Calculations with rev-vdW-DF2 in VASP tell us at which biaxial strain in the (001) plane the strain normal to the plane of SnPb3O4 (I4mm) equals −1.8 % within 0.4 %. Only the settings -2.4, -1.2, +1.2 and +2.4 % are available for a run, and the search stays within them.

A first run at +2.4 % returns −3.5 %. So far the value is too low. We know that a crystal that is stretched in a plane usually gets thinner across it. This points to +1.2 % as the next setting, and it yields −1.7 %. This meets the target of −1.8 % within the tolerance, after two runs in total. The runs suggest, by interpolation, that exactly −1.8 % lies at about +1.27 %.